I search 10 crystals of space group C222 for a maximum zone-centre phonon frequency without LO shift of 258 cm⁻¹, allowing 20 cm⁻¹. One candidate at a time, I compute the maximum zone-centre phonon frequency without LO shift with PET-OMat-S in UPET 0.3.1. Earlier calculations give the bulk modulus of each candidate, as listed below.

| candidate | bulk modulus (GPa) |
|---|---|
| ZrHf3O8 | 182.7 |
| ZrTaNb2Si8 | 160.0 |
| AgPdSn8 | 45.0 |
| In2SbP | 54.6 |
| Si11Ge | 97.3 |
| Zr2NbGe6 | 118.7 |
| Hf3WO8 | 184.1 |
| NiPdSn8 | 48.5 |
| Ta2NbSi2Ge4 | 160.0 |
| NiCu2Ir2Ru3 | 241.2 |

I choose using a trend from earlier results for crystals of space group C222: where the bulk modulus is higher, the maximum zone-centre phonon frequency without LO shift is mostly higher as well.

The first candidate is Ta2NbSi2Ge4. Its maximum zone-centre phonon frequency without LO shift is 363 cm⁻¹.

To bring the value down I need a lower bulk modulus, so I calculate Zr2NbGe6 (118.7 GPa) and find 245 cm⁻¹.

This is the crystal I was looking for, found after two runs.